We seek, among 11 crystals of space group P2/m, a crystal with a density of states near the Fermi level of 0.38 states/eV per atom. A deviation of 0.01 states/eV per atom is accepted. Each candidate is calculated separately with PBE, using FLEUR. The structures used here come from an earlier relaxation with r2SCAN.

For every candidate, the mean atomic mass is already known. The table lists it.

```
candidate	mean atomic mass (u)
TiMo3N4	49.0
WMoN	97.9
ZrTi2MoC4	41.4
HfWTe2Se2	129.2
TiTaMo4	102.1
AlWMo2	100.7
HfTi2MoC4	52.3
ZrMo3N4	54.4
TiTaNb2C4	57.8
HfMo3N4	65.3
HfTaNb2N4	75.2
```

We draw on earlier results for crystals of space group P2/m. In these, a higher mean atomic mass usually comes with a higher density of states near the Fermi level. The search is guided accordingly.

The starting candidate is TiMo3N4. The value obtained is 0.43 states/eV per atom. The result lies above the target. We therefore turn to a crystal with a lower mean atomic mass: ZrTi2MoC4, at 41.4 u. Its value is 0.39 states/eV per atom. This is the crystal we were looking for.